I ran r2SCAN in VASP 6.6.1 to find the biaxial strain in the (110) plane at which CdGeP2 (I-42d) reaches a median optical transition energy of 3.96 eV. The tolerance was 0.01 eV. Any run would have to use one of 0, +0.8, +1.6 and +2.4 %.

Starting at 0 %, I got 4.07 eV. My first run sat at the very end of the available settings. Its value came out too high. So the search can only move in one direction. I ran +0.8 % next. The result is 4.01 eV.

A straight line through the last two runs reaches the target at about +1.47 %. The nearest available setting is +1.6 %, which gives 3.96 eV. This is close enough to 3.96 eV. The search ends after three runs.

For reference, this is the full list of runs in order.

```
strain (%),median optical transition energy (eV)
0,4.07
0.8,4.01
1.6,3.96
```